Target: a formation energy of -0.1581 eV/atom, within 0.0200 eV/atom. Candidates: 10 crystals of space group P4/mmm that contain palladium. Method: PBE in GPAW, one calculation per candidate. The table below shows each candidate's volume per atom, as found in earlier calculations.

| candidate | volume per atom (Å³) |
|---|---|
| LaGa6Pd | 19.6 |
| CoNi2Pd | 12.1 |
| V6PdPt | 14.0 |
| Cs2PdCl4 | 38.9 |
| Fe2PdIr | 13.6 |
| TiPdSi2 | 14.3 |
| MnFe2Pd9 | 14.8 |
| Fe2PdRu | 13.2 |
| Fe3Pd2Pt | 14.0 |
| Mn2CoPd | 13.5 |

Earlier results for crystals of space group P4/mmm that contain palladium show that those with a larger volume per atom mostly have a lower formation energy, which helps guide the choice. First up is Fe3Pd2Pt, which gives -0.1158 eV/atom. The result is above the target. Moving to a larger volume per atom, we try MnFe2Pd9 (14.8 Å³), which gives -0.1466 eV/atom. That matches -0.1581 eV/atom closely enough, so this crystal is the one.